Here we search 11 crystals of three elements for one with a density of 2.1 g/cm³, accepting a deviation of 0.3 g/cm³. The calculations, made one candidate at a time, use PBE in VASP. Before we begin, we collect the known values of mean atomic mass for all candidates in a table.

| candidate | structure | mean atomic mass (u) |
|---|---|---|
| HfSi2B2 | Pn-3m | 51.3 |
| Hf2TaN4 | spinel | 84.9 |
| Li2ZrP2 | I4/mmm | 33.4 |
| SrScS2 | Pmmn | 49.2 |
| GeSbTe3 | P6/mmm | 115.4 |
| HgPI3 | cubic perovskite | 122.5 |
| ScGa2N3 | P3m1 | 37.7 |
| AuRuCl4 | Cmmm | 73.3 |
| ScAl3N3 | P-3m1 | 24.0 |
| Y2WC6 | Fm-3m | 48.2 |
| Hf3AlN4 | Pm-3m | 77.3 |

It helps to know a trend seen in earlier results for crystals of three elements: a higher mean atomic mass usually comes with a higher density. We rely on this trend when picking candidates. We begin with GeSbTe3. Its density comes out as 4.8 g/cm³. The result exceeds the target. Following the rule of thumb, we move to a lower mean atomic mass and calculate Hf2TaN4, whose mean atomic mass is 84.9 u. The result is 11.0 g/cm³. The value for Hf2TaN4 lies further from the target than before, so the mean atomic mass cannot be the only consideration. We nevertheless continue with the search. We are above the target, so we look for a lower mean atomic mass. The choice falls on Li2ZrP2, with 33.4 u, which gives 3.7 g/cm³. Because this is too high, the next run is for ScAl3N3, a crystal with a lower mean atomic mass (24.0 u). It yields 2.0 g/cm³. Since the value lies within the tolerance, this is the crystal we set out to find. In total the search required four runs.